The task is to find, among 10 crystals of space group Pm, a crystal with a longitudinal speed of sound of 6.223 km/s within 0.100 km/s. We calculate one candidate after another with PET-OMAD-S, using UPET 0.3.1. Earlier calculations supply the volume per atom for all candidates, and I list them here.

| candidate | volume per atom (Å³) |
|---|---|
| AlIn5Sb4AsN | 28.66 |
| ScAlGaBP4 | 18.40 |
| ScRh6Te2C2 | 15.14 |
| Sc3Ga3In2N8 | 13.36 |
| Sn6Te2Se3S | 27.33 |
| ZrHfTi2Si3Ge | 16.08 |
| Nb2SbAsO10 | 13.19 |
| Hf4Ti2C3N3 | 11.13 |
| AlCu2Ag | 13.63 |
| Zr7HfC2N6 | 11.97 |

Among crystals of space group Pm, a larger volume per atom mostly goes with a lower longitudinal speed of sound, according to earlier results. This guides which candidate I pick next.

The first candidate is Zr7HfC2N6, and its longitudinal speed of sound is 7.247 km/s. Because the result is too high, we move to a larger volume per atom and choose ZrHfTi2Si3Ge (16.08 Å³). Its result is 6.139 km/s. The result falls within the tolerance, so this is the crystal the search is after.